### Screening crystals of space group R-3m for band gap

Problem: find one of 10 crystals of space group R-3m with a band gap of 5.14 eV, allowing 0.20 eV. Calculations use r2SCAN in VASP 6.6.1, one candidate at a time. The table lists the formation energy of every candidate, taken from earlier calculations.

```json
[
  {"candidate": "VGaS2", "formation energy (eV/atom)": -0.72},
  {"candidate": "NaBiF4", "formation energy (eV/atom)": -2.71},
  {"candidate": "BaPbF4", "formation energy (eV/atom)": -3.40},
  {"candidate": "Tl2CdSe2O6", "formation energy (eV/atom)": -1.04},
  {"candidate": "TiSiN2", "formation energy (eV/atom)": -1.11},
  {"candidate": "ZrWN2", "formation energy (eV/atom)": -0.92},
  {"candidate": "ZrHf3O8", "formation energy (eV/atom)": -3.82},
  {"candidate": "Mg3Cd2O5", "formation energy (eV/atom)": -2.27},
  {"candidate": "LiAuCl2", "formation energy (eV/atom)": -0.93},
  {"candidate": "CoPdO2", "formation energy (eV/atom)": -1.10}
]
```

Among crystals of space group R-3m, a higher formation energy mostly goes with a smaller band gap, according to earlier results. The search uses this rule.

The first run concerns VGaS2 and gives 0.00 eV. This is too low, so a crystal with a lower formation energy is tried next: BaPbF4, whose formation energy is -3.40 eV/atom. It gives 5.07 eV. Since this agrees with the target 5.14 eV, the crystal sought has been found.